This search looks for the biaxial strain in the (0001) plane that brings the density of In2O3 (R-3c) to 6.93 g/cm³, within 0.01 g/cm³, using LAK in VASP 6.6.1. Possible settings: 0, +1.2, +2.4 and +3.6 % only.

A first calculation at 0 % yields 7.01 g/cm³. Next run: +1.2 %, chosen because the value is too high and stretching a crystal usually lowers its density. It gives 6.93 g/cm³. Close enough to 6.93 g/cm³, and the search stops here.